Which of these 10 crystals of space group P4/nmm that contain oxygen has a mean nearest-neighbour distance of 2.089 Å, within 0.020 Å? We find out by calculating one candidate after another with rev-vdW-DF2 in VASP 6.6.1. Each candidate with its mean atomic mass, which we already have:

```
candidate,mean atomic mass (u)
CdPbO2,87.90
GeO,44.31
Sn2PbO3,82.10
NiO,37.35
SnPbO2,89.48
SrO,51.81
CdGeO2,54.26
CdSnO2,65.78
Bi2S2O,99.62
ZnCu2O3,40.08
```

Earlier results on crystals of space group P4/nmm that contain oxygen link the two properties. Where the mean atomic mass is higher, the mean nearest-neighbour distance is mostly larger as well, and this guides which candidate to try. The first run, for CdPbO2, gives 2.271 Å. The result is above the target, so we move to a lower mean atomic mass. CdSnO2 has 65.78 u and gives 2.241 Å. Since that is too high, we pick a crystal with a lower mean atomic mass, namely SrO at 51.81 u. It gives 2.452 Å. SrO went the wrong way, against the rule of thumb. The mean atomic mass does not decide everything. We continue. Since that is too high, we pick a crystal with a lower mean atomic mass, namely NiO at 37.35 u. It gives 1.902 Å. A straight line through the last two results puts the target at a mean atomic mass of about 42.27 u. Of the candidates left, GeO comes nearest, at 44.31 u, and gives 2.081 Å. So this is the crystal we were looking for.